# Dependence of the ionisation energy of PbSe (single layer) on biaxial strain in its plane

The aim was to find the biaxial strain in its plane at which the ionisation energy of PbSe (single layer) reached 4.267 eV, within 0.020 eV. This was determined by calculations with PBEsol in Quantum ESPRESSO. No settings other than -1.2, 0, +1.2 and +2.4 % could be used for the runs.

The initial setting was 0 %, for which 4.420 eV was obtained. Being too high, the result called for a second run, since one run alone did not indicate the direction. At +1.2 %, the value was 4.555 eV. From a linear estimate based on the last two runs, the target was expected at about -1.4 %. The next run, at -1.2 %, gave 4.273 eV. The value was within the tolerance, so the search concluded after three runs.